The question is at which biaxial strain in the (001) plane the density of MnCoNi6 (C2/m) reaches 8.746 g/cm³, within 0.009 g/cm³. I answered it with MEAM calculations in LAMMPS 22 Jul 2025. We can only run the calculations at -1, -0.5, 0, +0.5 and +1 %.

At 0 %, the first run gives 8.677 g/cm³.

The value so far is too low. Since stretching a crystal usually lowers its density, the next run was -1 %, which gave 8.764 g/cm³.

The results at -1 % and 0 % bracket the target. At -0.5 %, between them, the value is 8.721 g/cm³.

The search ends without a setting inside the tolerance. -1 % and -0.5 % are neighbours, and 8.746 g/cm³ falls between their results, yet both miss it. -1 % comes closest with 8.764 g/cm³. Interpolating linearly between the two gives about -0.79 % for 8.746 g/cm³.